A search by net spin moment per atom among crystals that contain iron

Among 14 crystals that contain iron, we look for one that reaches a net spin moment per atom of 0.87 μB, within 0.06 μB, calculating each candidate with SCAN in GPAW 26.7.0. Before these calculations, the crystal structures were relaxed with PBE.

Earlier calculations give the density of states near the Fermi level of each candidate, as the following table lists.

| candidate | DOS within 0.2 eV of the Fermi level (states/eV per atom) |
|---|---|
| FePd (CsCl type) | 1.044 |
| FeNi (CsCl type) | 1.270 |
| FeGe (NiAs type) | 0.335 |
| FePd (P4/mmm) | 0.603 |
| VFeCoGe (F-43m) | 0.269 |
| FePt (CsCl type) | 1.090 |
| FeGe (zinc blende) | 0.781 |
| FeCo (CsCl type) | 0.343 |
| Fe2PI (P-6m2) | 1.177 |
| VFeIrGe (F-43m) | 0.321 |
| FePt (P4/mmm) | 0.600 |
| FeGe (P6_3/mmc) | 0.796 |
| YFe2ReSi2 (Cmmm) | 0.557 |
| FeNi (P4/mmm) | 0.595 |

Among crystals that contain iron, a higher density of states near the Fermi level mostly goes with a larger net spin moment per atom, as earlier results show. The search uses this to choose its candidates.

We begin with FeCo and obtain 2.39 μB. This is too high, so the next candidate has a lower density of states near the Fermi level: VFeIrGe, with 0.321 states/eV per atom. It gives 0.50 μB. Too low, so we pick a crystal with a higher density of states near the Fermi level, namely FeGe (NiAs type) at 0.335 states/eV per atom. It yields 0.94 μB. The results collected so far and the rule behind the search point to a density of states near the Fermi level between 0.321 states/eV per atom and 0.335 states/eV per atom. The untried candidates do not reach into this window, so the search closes without a find. Of the crystals computed, FeGe (NiAs type) comes closest, with 0.94 μB.